This search looks for an effective hole mass of 0.236 mₑ, within 0.010 mₑ, among 8 single layers, calculating one candidate at a time with r2SCAN in GPAW. All calculations use structures previously relaxed with rev-vdW-DF2.

From earlier calculations, the candidates have the following minimum direct gaps:

| candidate | minimum direct gap (eV) |
|---|---|
| Ge2TeSe | 0.8 |
| W2TeSe3 | 1.6 |
| Sn4SeS3 | 1.4 |
| ScGe2SbS5 | 1.0 |
| Pb2TeSe | 1.2 |
| LiSbO2 | 3.3 |
| WS2 | 2.0 |
| ScGe2SbSe5 | 0.9 |

Within single layers, earlier results indicate that the effective hole mass is mostly larger where the minimum direct gap is larger. This guides which candidate comes next. The first candidate is Ge2TeSe, with an effective hole mass of 0.105 mₑ. This is too low, so the next candidate has a larger minimum direct gap: Sn4SeS3, at 1.4 eV. It gives 0.230 mₑ. The search ends here. This crystal meets the target of 0.236 mₑ.